### Which of the crystals of space group R3 has the wanted mean nearest-neighbour distance?

Using SevenNet with SevenNet-l3i5, candidates from 14 crystals of space group R3 are calculated one by one until the mean nearest-neighbour distance matches 2.060 Å within 0.010 Å.

Each candidate's mean atomic mass is given below. It does not need to be calculated:

| candidate | mean atomic mass (u) |
|---|---|
| HfTiCd2O6 | 54.7 |
| LuAl2GaO6 | 39.5 |
| Ca2MgZn3O6 | 33.0 |
| Li4TaNb2BiO12 | 39.8 |
| CaSc2ZrO6 | 31.7 |
| Al4GaBi3O12 | 49.8 |
| Sc3AlO6 | 25.8 |
| Al2Hg3S6 | 77.1 |
| NaAgBi2O6 | 64.5 |
| Y3GaO6 | 43.2 |
| ZnCdSn2O6 | 51.1 |
| Al2CdGeO6 | 33.5 |
| MgZnSi2O6 | 24.2 |
| YGa3O6 | 39.4 |

In earlier results for crystals of space group R3, crystals with a higher mean atomic mass mostly show a larger mean nearest-neighbour distance. That is the rule used here to select candidates.

First, Li4TaNb2BiO12 is calculated, giving 1.976 Å. Since the result is too low, we pick a crystal with a higher mean atomic mass, namely Al4GaBi3O12 (49.8 u), and get 1.983 Å. The result is too low, so the search moves to a higher mean atomic mass. For HfTiCd2O6, with 54.7 u, the value is 2.038 Å. With the value below the target, NaAgBi2O6 is chosen for its higher mean atomic mass of 64.5 u. It yields 2.196 Å. The search ends here with no crystal found. The results and the guiding rule indicate that reaching the target of 2.060 Å would need a mean atomic mass between 54.7 u and 64.5 u. None of the remaining candidates has a mean atomic mass in that interval. Closest was HfTiCd2O6, at 2.038 Å.